## Finding a target shear modulus among crystals of two elements

optB86b-vdW calculations in VASP are used to find, among 11 crystals of two elements, one with a shear modulus of 45.2 GPa. A result within 3.0 GPa counts as a match. Candidates are calculated one by one. For each candidate, the mean nearest-neighbour distance is known from earlier calculations. The values follow.

| candidate | mean nearest-neighbour distance (Å) |
|---|---|
| CuPd (CsCl type) | 2.59 |
| ThBi (NiAs type) | 3.26 |
| Co2P (antifluorite) | 2.22 |
| GaN (zinc blende) | 1.96 |
| TaC (zinc blende) | 2.09 |
| WTe2 (P6_3/mmc) | 2.74 |
| ZnO (rock salt) | 2.15 |
| SnBi (rock salt) | 3.16 |
| LiZn (Fd-3m) | 2.65 |
| Ni3Pt (Cu3Au type) | 2.57 |
| FeNi3 (Cu3Au type) | 2.48 |

The choice is guided by earlier results for crystals of two elements. In these, a larger mean nearest-neighbour distance mostly comes with a lower shear modulus.

1. The first candidate is LiZn. Its shear modulus comes out at 26.9 GPa.
2. The value falls short. Moving to a smaller mean nearest-neighbour distance, the next candidate is FeNi3 (2.48 Å). It gives 100.4 GPa.
3. The last two points, joined by a straight line, reach the target near a mean nearest-neighbour distance of 2.61 Å. CuPd is the nearest candidate left (2.59 Å). It gives 49.9 GPa.

Search closed without a match after three runs. The results so far and the search rule put the wanted mean nearest-neighbour distance between 2.59 Å and 2.65 Å. No untried candidate has a mean nearest-neighbour distance in that interval. The closest result was that of CuPd, at 49.9 GPa.